Finding the biaxial strain in the (0001) plane that gives Co6WMo (P-6m2) a chosen volume per atom

The goal is a volume per atom of 11.25 Å³ for Co6WMo (P-6m2), with a tolerance of 0.02 Å³. We vary the biaxial strain in the (0001) plane and calculate each case with PBEsol in VASP. Not every setting can be computed. The runs are limited to -1, -0.5, 0, +0.5 and +1 %.

At 0 %, the starting point, the value comes out as 11.09 Å³.

Here the result is too low. Since stretching a crystal usually gives it more volume, we can tell where to look rather than guess. The next run uses +0.5 %, and it yields 11.17 Å³.

A linear estimate from the last two runs puts the target at about +1.00 %. The closest setting we can use is +1 %, and it gives 11.25 Å³.

The result lies within the tolerance, so no further runs are needed.